Here 8 crystals that contain lithium are searched for an effective hole mass of 2.62 mₑ, within 0.03 mₑ, with one candidate at a time calculated by LDA in VASP.

The table below summarises the band gap of the candidates, known from earlier calculations.

```
candidate,structure,band gap (eV)
LiGe3P3,Pmc2_1,0.6
Li4SiO4,Cmcm,5.6
Li2S,antifluorite,3.1
Li3PSe4,I-42m,1.7
LiTaO2,P6_3/mmc,1.9
NaLi2Sb,P6_3mc,0.8
LiAsSe2,Cm,0.3
LiScO2,P6_3/mmc,3.8
```

Since earlier results for crystals that contain lithium show a larger band gap mostly going with a larger effective hole mass, the candidates are chosen accordingly. First comes LiAsSe2, with an effective hole mass of 0.27 mₑ. Too low a result calls for a larger band gap, and Li4SiO4, with 5.6 eV, gives 2.64 mₑ. Since this is within the tolerance of the target value, this crystal is the one that was looked for, found after two runs.